## Screening point defects in crystals that contain cadmium by change in volume per atom

The search looks among 12 point defects in crystals that contain cadmium for one with a change in volume per atom of 1.71 % ± 0.09 %. Candidates are calculated one by one with HSE06 in the unnamed code. Earlier calculations already provide the distance to the site's neighbours for each candidate. These values are:

| candidate | crystal structure | defect | mean distance to neighbours (Å) |
|---|---|---|---|
| CdAg2SnSeS3 | Cm | 8.33% Cl | 2.785 |
| Ga4CdBi4S | Cm | Hg-doped, cell of 30 atoms | 2.841 |
| GaCd2AgTe4 | I-42m | Pb-doped, cell of 32 atoms | 2.980 |
| CdSnP2 | I-42d | Ga-doped, cell of 32 atoms | 2.411 |
| CdSiP2 | I-42d | Bi-doped, cell of 40 atoms | 2.760 |
| MgCd5S6 | P3m1 | Se-doped, cell of 36 atoms | 2.635 |
| In4CdP4S | R3m | Ge-doped, cell of 40 atoms | 2.442 |
| CdCN2 | R-3m | 25% Ga | 2.279 |
| BeCd3S4 | P-43m | Se-doped, cell of 32 atoms | 2.285 |
| CdAg2SiS4 | Pmn2_1 | Ge-doped, cell of 32 atoms | 2.225 |
| Mg2CdSeS2 | Cmc2_1 | Au-doped, cell of 36 atoms | 2.569 |
| Cd2Sn2Sb3P | C2 | 8.33% Bi | 2.971 |

Among point defects in crystals that contain cadmium, a larger distance to the site's neighbours has mostly gone with a larger change in volume per atom in earlier results, and the search uses this as a guide.

Candidate 1, Pb-doped GaCd2AgTe4, yields 2.47 %. Since the value is above the target, the next candidate has a smaller distance to the site's neighbours: Hg-doped Ga4CdBi4S at 2.841 Å, giving 1.06 %. Joining the last two results by a straight line gives a distance to the site's neighbours of roughly 2.905 Å. Among those left, Cd2Sn2Sb3P with 8.33% Bi is nearest at 2.971 Å. It yields 1.70 %. This value matches the target of 1.71 % within the tolerance, so the search ends with this crystal.